Which share of Hf replaced by Zr gives HfO2 (Pca2_1) the wanted band gap

The question was at which share of Hf replaced by Zr the band gap of HfO2 (Pca2_1) reached 6.02 eV, within 0.02 eV. We answered it with HSE06 calculations in VASP 6.6.1. The geometries came from an earlier relaxation with r2SCAN. Runs were possible only at 0, 25, 50, 75 and 100 %.

First we tried 25 %. That gave 5.76 eV.
That was too low. One run did not show which way to go, so we tried 0 %. It gave 6.01 eV.
The result was close enough to the target of 6.02 eV. The search ended after two runs.